### Tuning the mean nearest-neighbour distance of Ti7NbN8 (C2/m) by strain along [100] under uniaxial stress

Using UPET with PET-OMAD-S, we change the strain along [100] under uniaxial stress for Ti7NbN8 (C2/m) until its mean nearest-neighbour distance lies within 0.0006 Å of 2.0980 Å. Only -2, -1, 0, +1 and +2 % are available as settings for the runs.

We start at 0 % and obtain 2.1012 Å.

The current result is too high. Because stretching a crystal usually moves its atoms apart, the step goes to -1 %. It gives 2.0980 Å.

The result is close enough to 2.0980 Å, and the search ends here.